Searching among crystals of three elements for a chosen elastic constant C12

The task is to find which of 10 crystals of three elements has an elastic constant C12 of 111.8 GPa, give or take 4.0 GPa. Each candidate is calculated in turn with PBE, using CP2K.

Here is the volume per atom for each candidate, as found in earlier calculations.

| candidate | volume per atom (Å³) |
|---|---|
| RbPbI3 (cubic perovskite) | 52.883 |
| YAgS2 (R-3m) | 21.566 |
| Al4AsP3 (P-4m2) | 21.558 |
| Li5BrCl4 (R-3m) | 17.998 |
| BaVO3 (cubic perovskite) | 12.631 |
| TiRuTe (half-Heusler) | 19.549 |
| Rb2Zr2O5 (P4/mmm) | 17.293 |
| AgSbS2 (R3m) | 24.484 |
| LaRu4As12 (Im-3) | 18.919 |
| Al4AsP3 (R3m) | 21.560 |

The choice of candidates is guided by what earlier results show for crystals of three elements: a larger volume per atom usually comes with a lower elastic constant C12.

1. The first candidate is RbPbI3, whose elastic constant C12 comes out at 4.3 GPa.
2. The result is below the target. Turning to a crystal with a smaller volume per atom, we pick YAgS2 (21.566 Å³) and get 51.5 GPa.
3. To bring the value up toward the target, we take Rb2Zr2O5, with a smaller volume per atom of 17.293 Å³. Its result is 113.0 GPa.

With this, the target of 111.8 GPa is met within the tolerance, and the search among the crystals is over.